**Matching a prescribed density within a set of crystals of three elements**

Using the unnamed code with r2SCAN, I determine which of 13 crystals of three elements has a density of 18.128 g/cm³, to within 0.500 g/cm³, by calculating one candidate after another.

The table lists the known mean atomic mass of each candidate.

| candidate | structure | mean atomic mass (u) |
|---|---|---|
| AlInIr6 | P4/mmm | 161.89 |
| CeSnO4 | R-3m | 53.80 |
| TiVC | P4/nmm | 36.94 |
| Ga4InP5 | R3m | 54.86 |
| Zn2CdO3 | Cmc2_1 | 48.53 |
| BaTiSe3 | cubic perovskite | 84.42 |
| SiGe3C4 | Cm | 36.75 |
| ZrTiN2 | P4/mmm | 41.78 |
| AlInPt6 | P4/mmm | 164.04 |
| In4Bi3As | P-43m | 145.14 |
| AlBAs2 | P3m1 | 46.91 |
| TiSn3O8 | Immm | 44.33 |
| W5Mo3N8 | C2/m | 82.44 |

Guide for the search: among crystals of three elements, earlier results show that a higher mean atomic mass mostly comes with a higher density. I start with CeSnO4. Its density comes out as 7.325 g/cm³. Too low. The next candidate has a higher mean atomic mass: AlInIr6 (161.89 u). The result is 18.218 g/cm³. With this crystal the target is met, and I end the search after two runs.